Calculations with SevenNet-l3i5 in SevenNet 0.13.0 were run on one candidate at a time to find which of 14 crystals that contain cobalt had a density of 8.94 g/cm³, within 0.20 g/cm³. The table below gives the known mean atomic mass of each candidate.

| candidate | structure | mean atomic mass (u) |
|---|---|---|
| LiCoF4 | P2_1/c | 23.64 |
| Co2Mo3Si3 | Cmcm | 61.25 |
| Co2NiGe | Heusler | 62.30 |
| Fe3Co4Ni | P-6m2 | 57.74 |
| NbCo3 | Cu3Au type | 67.43 |
| Ta3Co2Mo | Fmm2 | 126.11 |
| CoNiRuGe6 | P3m1 | 72.72 |
| La2CoO4 | I4/mmm | 57.25 |
| FeCo6RuSi8 | R3 | 45.95 |
| CoPtO2 | R-3m | 71.50 |
| ZrCoH3 | Cmcm | 30.64 |
| Al8CoCuRh2Ru4 | Cmmm | 59.28 |
| CoGe3 | P4_2/mnm | 69.21 |
| FeCo6 | Cmcm | 58.49 |

Earlier results for crystals that contain cobalt showed that those with a higher mean atomic mass mostly had a higher density. This guided the choice of candidates.

NbCo3 was calculated first and gave 9.21 g/cm³. The value was too high. The search moved to a lower mean atomic mass with Co2NiGe (62.30 u), which gave 8.94 g/cm³. This crystal was within the tolerance of the target, and the search ended after two runs.